This search concerned the strain along [010] under uniaxial stress needed for NiCu2Sn (Amm2) to reach a transverse strain of -0.465 %, within 0.080 %. The transverse strain was calculated with PBEsol, using VASP. The calculations were restricted to the settings -2.4, -1.2, +1.2 and +2.4 %, and no other values were accessible.

The first run, at -2.4 %, gave 0.825 %. At this stage the result was too high. It is known that a crystal that is stretched in one direction usually shrinks across it, so the search moved to +1.2 %. There the value was -0.420 %. At +1.2 % the result, -0.420 %, met the target, so no further runs were needed beyond these two runs.